At which biaxial strain in the (100) plane does the band gap of SiGeN2O (P2_1) come to 4.25 eV within 0.01 eV? This was determined from a series of r2SCAN calculations performed with the unnamed code. Runs are available at -0.75, 0, +0.75 and +1.5 % and at no other settings.

We began at 0 %, which yields 4.47 eV. As the result lies above the target and one point alone does not show which way to proceed, we tried -0.75 % next, obtaining 4.54 eV. This moves away from the target. Going in the opposite direction to +1.5 % yields 4.25 eV. As this falls within the tolerance, the search stops, having taken three runs in total.